The aim is to find, among 13 films that contain magnesium, one with an ionisation energy of 5.805 eV, within 0.080 eV. Candidates are calculated one after the other with r2SCAN in GPAW. The table lists the band gap of every candidate, taken from earlier calculations.

```
candidate          crystal structure    film  band gap (eV)
Mg4HgTe5(100)                    I-4  15.3 Å            1.0
SrMgSe2(110)                  P4/mmm   5.9 Å            2.1
Mg2SeS(100)                     Pmmn   5.6 Å            1.0
Sr4MgZnN4(100)                  Cmmm  10.8 Å            0.5
MgS(001)                   rock salt  12.9 Å            3.4
MgTe(110)                  rock salt  16.7 Å            1.0
Mg3HgSe2S2(11-20)               P3m1  10.4 Å            2.2
MgGeN2(11-20)                    R3m   9.6 Å            1.1
MgS2(11-20)                     R-3m   7.9 Å            1.5
MgPbS2(010)                     Pmmn  14.2 Å            1.6
Mg2Si(110)              antifluorite  11.2 Å            0.6
MgBeHgS3(11-20)                 P3m1   7.7 Å            2.4
MgSe(001)                  rock salt  13.6 Å            2.5
```

Previous results on films that contain magnesium indicate that the ionisation energy is mostly higher when the band gap is larger. This trend directs the search.

Run 1: MgPbS2(010), with an ionisation energy of 4.734 eV. Too low. A crystal with a larger band gap is chosen, MgSe(001) (2.5 eV), and gives 5.548 eV. Below target, so the next candidate is MgS(001), with a larger band gap of 3.4 eV. It gives 5.747 eV. This crystal is the one sought, and the search stops after three runs.